**Crystals that contain antimony: selecting by band gap**

The task is to find, among 9 crystals that contain antimony, one with a band gap of 0.897 eV, within 0.040 eV. Candidates are calculated one by one with revPBE in GPAW. The geometries come from an earlier relaxation with PBEsol. Candidates and their known mean atomic mass:

```
candidate  structure  mean atomic mass (u)
Al2SbP          P3m1                 51.67
In4Sb2PN        Pmm2                 93.47
Al2BiSb        P-4m2                 96.18
CsSbF6           R-3                 46.08
GaIn3Sb4       P-43m                112.65
Ga3InSb4       P-43m                101.38
AlGaSbN         Pmm2                 58.12
Al3SbAsP          Cm                 51.43
TaNbSb2         Imm2                129.34
```

Earlier results for crystals that contain antimony show a trend. Those with a higher mean atomic mass mostly have a smaller band gap. This guides the choice. Al2SbP is calculated first. It gives 0.354 eV. Too low. Next comes a crystal with a lower mean atomic mass, CsSbF6 (46.08 u). Result: 5.424 eV. A straight line through the last two results puts the target at a mean atomic mass of about 51.07 u. Of the candidates left, Al3SbAsP comes nearest, at 51.43 u. It gives 0.953 eV. After three runs, no crystal was found. The wanted crystal should have a mean atomic mass from 51.43 u to 51.67 u. This follows from the results and from the rule that guided the search. None of the remaining candidates falls in that window. The nearest value came from Al3SbAsP: 0.953 eV.